### Exercise: finding a target volume per atom among crystals that contain arsenic

Which of 12 crystals that contain arsenic has a volume per atom of 25.31 Å³, to within 0.40 Å³? The volume per atom is calculated for one candidate at a time, with PBEsol+D3(BJ) in GPAW. The following table gives the known mean atomic mass for each candidate.

```
candidate     structure  mean atomic mass (u)
AlGaIn2AsP3          Cm                    62
Al3Sb2As           P3m1                    67
AlGa2B3As3N3      P-62m                    39
Ga3SbAsP             Pm                    73
GaIn2As3           P3m1                    87
Al3AsP2            P3m1                    36
In3AsP2            P3m1                    80
B3AsP2             P3m1                    28
Ga3AsP2            P3m1                    58
Al4GaInAs6         C222                    62
AlHgAsSe            R3m                    95
SrPbAsBr           Pmm2                   112
```

To guide the choice, we rely on earlier results for crystals that contain arsenic: where the mean atomic mass is higher, the volume per atom is mostly larger as well.

First, B3AsP2 is calculated, giving a volume per atom of 11.98 Å³. The value lies below the target, and the next choice is therefore Ga3SbAsP, with a higher mean atomic mass of 73 u. Its result is 23.16 Å³. A linear estimate from the last two results suggests a mean atomic mass of about 82 u. Among those left, In3AsP2 is nearest, with 80 u. Its result is 25.43 Å³. The search ends with In3AsP2, whose value of 25.43 Å³ is within the tolerance.